Among 12 films with (110) faces, find one with a maximum atomic spin moment of 2.74 μB to within 0.10 μB. Each candidate needs its own PBEsol calculation in GPAW 26.7.0.

Below is the mean nearest-neighbour distance for each candidate. These values come from earlier calculations.

```
candidate	crystal structure	film	mean nearest-neighbour distance (Å)
CoMoSi(110)	half-Heusler	7.8 Å	2.30
VAlFeCo(110)	F-43m	6.0 Å	2.39
Sc2TiN3(110)	–	10 Å, Ti at the surface	2.08
FeCo2Ge(110)	Heusler	4.0 Å	2.37
Fe2CoNi(110)	P4/mmm	8.1 Å	2.38
MnAl(110)	P4/mmm	7.7 Å	2.56
FeNi(110)	P4/mmm	3.5 Å	2.40
TiFeSb(110)	half-Heusler	4.2 Å	2.20
Fe2NiPt(110)	Pmmm	4.2 Å	2.44
Mn2AlW(110)	Heusler	6.2 Å	2.49
GaFe3(110)	Fm-3m	6.0 Å	2.44
MnRh(110)	CsCl type	10.6 Å	2.55
```

Among films with (110) faces, a larger mean nearest-neighbour distance mostly goes with a larger maximum atomic spin moment. We use this to choose the next candidate. Fe2CoNi(110) comes first. Its maximum atomic spin moment is 2.87 μB. The result is above the target. We move to FeCo2Ge(110), with a smaller mean nearest-neighbour distance of 2.37 Å. Its result is 2.81 μB. The search ends here. This crystal is the one.